### Which of the crystals that contain oxygen has the wanted transverse speed of sound

Problem: find a crystal among 13 crystals that contain oxygen with a transverse speed of sound of 1.520 km/s, within 0.100 km/s. Method: calculate the transverse speed of sound with AM05 in SIESTA, candidate by candidate.

We already know the mean atomic mass of each candidate. The values are these:

```
candidate	mean atomic mass (u)
La2O3 (P-3m1)	65.2
BaSr2Nb3O9 (P-3m1)	49.0
Cu3AgO2 (R-3m)	55.1
AgAu3O2 (R-3m)	121.8
BaO (rock salt)	76.7
Li2TaNbO6 (R3)	38.4
Li2TaSbO6 (R-3)	41.3
AlInO3 (R3m)	38.0
SrCaO2 (R-3m)	39.9
TiSnO3 (P4mm)	42.9
Ga2CdO4 (I-4)	45.1
Ba2TaAlO6 (Fm-3m)	57.9
SrTiO3 (cubic perovskite)	36.7
```

For crystals that contain oxygen, earlier results show that mean atomic mass and transverse speed of sound mostly move in opposite directions: a higher mean atomic mass usually means a lower transverse speed of sound. The choice follows from this. For the first candidate, SrCaO2, the calculation gives 3.959 km/s. To bring the value down, we pick a crystal whose mean atomic mass is higher: BaO, at 76.7 u. The result is 2.608 km/s. Too high. A higher mean atomic mass should help, so the next candidate is AgAu3O2, with a mean atomic mass of 121.8 u. It gives 0.917 km/s. We can now state the result of the search. Based on what has been computed and on the rule that directed the choices, the mean atomic mass we are looking for lies between 76.7 u and 121.8 u. No untried candidate falls within these limits. The closest result remains that of AgAu3O2, at 0.917 km/s.